**Which value of the strain along [100] under uniaxial stress gives Ti2NbWO8 (Immm) the wanted volume per atom**

The aim was a volume per atom of 11.11 Å³ for Ti2NbWO8 (Immm), within 0.01 Å³, by varying the strain along [100] under uniaxial stress. Calculations used r2SCAN in VASP. Only 0, +1.5, +3 and +4.5 % are available as settings for the runs.

Starting at +1.5 %, we obtain 11.06 Å³. The current result is too low. Because stretching a crystal usually gives it more volume, the search moved to +3 %, which gave 11.11 Å³. This meets the target within the tolerance. The search required two runs.